Which of 12 films that contain nitrogen had an ionisation energy of 6.708 eV, within 0.100 eV? To find out, we calculated the ionisation energy of one candidate at a time, using PBE in Quantum ESPRESSO. The following table shows the band gap for each candidate, taken from earlier calculations.

```
candidate,crystal structure,film,band gap (eV)
LiNO2(100),Imm2,9.9 Å,2.57
ScAlN2(11-20),–,"9 Å, Al at the surface",0.99
MgAl2N2(11-20),R-3m,6.1 Å,0.88
ScAl2Ga3N6(10-10),P31m,4.9 Å,1.68
YScInN3(11-20),P3m1,5.0 Å,0.42
BN(110),–,"9 Å, B at the surface",2.32
Li2SnN2(10-11),P-3m1,10.1 Å,1.28
Sc3Al2GaN6(11-20),–,"9 Å, Ga at the surface",0.98
In2PN(11-20),P3m1,9.7 Å,0.33
CdSiSbN(11-20),P3m1,9.8 Å,0.68
Lu2Sc3N5(010),Immm,4.6 Å,0.60
Lu2YSc3In3N9(010),–,"7 Å, Lu at the surface",1.19
```

From earlier results we knew that, for films that contain nitrogen, the ionisation energy mostly rose with the band gap. So when we needed a higher ionisation energy, we looked at candidates with a larger band gap. We began with YScInN3(11-20) and obtained an ionisation energy of 3.575 eV. Too low. We moved to a crystal with a larger band gap and chose BN(110), at 2.32 eV. Its result was 6.656 eV. Since this matched the target of 6.708 eV closely enough, we had found the crystal we wanted.